My goal was to find, among 12 chlorine-doped crystals that contain sulfur, one whose substitution energy comes to 0.52 eV within 0.06 eV. I ran PBEsol calculations in VASP for one candidate at a time. I already had the distance to the site's neighbours of every candidate from previous calculations, listed below.

| candidate | crystal structure | defect | mean distance to neighbours (Å) |
|---|---|---|---|
| Zr2SN2 | P6_3/mmc | Cl-doped, cell of 30 atoms | 2.99 |
| Sn2SeS3 | Imm2 | Cl-doped, cell of 24 atoms | 2.77 |
| MgZnS2 | P-4m2 | Cl-doped, +1.5% biaxial strain in the (001) plane, cell of 32 atoms | 2.62 |
| Zn6TeSe3S2 | Pm | Cl-doped, cell of 24 atoms | 2.58 |
| Ti5S8 | C2/m | Cl-doped, cell of 26 atoms | 2.56 |
| Cs6ZnSnS6 | Cm | Cl-doped, cell of 28 atoms | 2.84 |
| Zn3CdTeS3 | P3m1 | Cl-doped, cell of 32 atoms | 2.68 |
| Pb4Se3S | P4/mmm | Cl-doped, cell of 32 atoms | 3.13 |
| Hg4Te3S | P-43m | Cl-doped, cell of 32 atoms | 2.93 |
| CuAgS | Pnma | Cl-doped, cell of 24 atoms | 2.69 |
| RbLiS | P4/nmm | Cl-doped, cell of 24 atoms | 2.64 |
| CrCuS2 | R3m | Cl-doped, cell of 28 atoms | 2.40 |

For chlorine-doped crystals that contain sulfur, previous results suggest that a larger distance to the site's neighbours tends to mean a lower substitution energy, and I picked candidates accordingly.

The first candidate was Cl-doped Sn2SeS3. Its substitution energy is -0.56 eV.

That was too low. I tried Cl-doped CrCuS2 next, with a distance to the site's neighbours of 2.40 Å, which is smaller, and found 0.52 eV.

So this is the crystal I was looking for, and I stopped after two runs.